### Search among crystals of space group Pc for a given band gap

For 13 crystals of space group Pc, the aim is to find one with a band gap of 3.120 eV (tolerance 0.100 eV). The band gap was obtained one candidate at a time, using LDA in VASP. Values of volume per atom known from earlier calculations are listed below for each candidate:

| candidate | volume per atom (Å³) |
|---|---|
| ScTaO4 | 10.5 |
| NaCuAgF4 | 12.0 |
| SrCaZnWO6 | 11.7 |
| Os2P2NCl | 13.6 |
| Os2P2NF | 12.6 |
| SiGeO4 | 14.5 |
| SnSiO4 | 15.2 |
| AlGa3Sb4 | 28.0 |
| HfGeO4 | 10.1 |
| TaNbP2 | 15.3 |
| Zn2SiGeN4 | 10.5 |
| TaAlO4 | 9.5 |
| HfTiO4 | 10.4 |

For crystals of space group Pc, earlier results show that a larger volume per atom mostly goes with a smaller band gap. This was used to guide the choice. A first calculation for NaCuAgF4 yields 0.504 eV. As the result is below the target, TaAlO4 was chosen next for its smaller volume per atom (9.5 Å³). This gives 3.138 eV. The result lies within tolerance, so this is the crystal being searched for.